### ZrHf3N2 (Amm2): adjusting pressure to reach a target change in volume per atom

We look for the pressure that brings the change in volume per atom of ZrHf3N2 (Amm2) to -8.74 %, within 0.30 %, calculating each setting with PET-OMat-S in UPET. We can only run the calculations at 5, 10, 15 and 20 GPa.

Run one is at 10 GPa. It gives -4.80 %.
That is too high. One run does not show which way to go, so a second run follows at 5 GPa. It gives -2.55 %.
Following a straight line through the two latest results, the target should lie near 18.8 GPa. The run at 20 GPa, the nearest setting, gives -8.68 %.
That result is close enough to the target of -8.74 %, and we stop after three runs.